### Tuning the density of TaAs (I4_1md) through the biaxial strain in the (001) plane

This search concerns TaAs (I4_1md). We want its density to come to 12.00 g/cm³, within 0.01 g/cm³, by choosing the biaxial strain in the (001) plane. Each setting is calculated with PBE in CP2K. The runs are limited to -1, -0.5, 0, +0.5 and +1 %.

The first setting tried is 0 %. It yields 12.06 g/cm³.
The result so far is too high. We know that stretching a crystal usually lowers its density. So the next run uses +0.5 %. It gives 12.01 g/cm³.
This value is close enough to the target. No further runs are needed.